# The share of Si replaced by Ge that brings ZrTi2PdSi4 (Pm) to a chosen distance to the site's neighbours

Which share of Si replaced by Ge puts the distance to the site's neighbours of ZrTi2PdSi4 (Pm) at 2.662 Å, allowing 0.003 Å either way? Runs with PBEsol in VASP 6.6.1 provide the answer. Runs were possible at a fixed set of values, namely 0, 6.25, 12.5 and 25 %.

A first run at 0 % returns 2.599 Å. The first run sat at one end of the range of settings, and its result came out too low. That leaves settings on one side only. The next run, at 12.5 %, gives 2.648 Å.

That was the right direction, just too short a step. So we push on to 25 %. The result is 2.662 Å. That is within the tolerance, so the search ends here.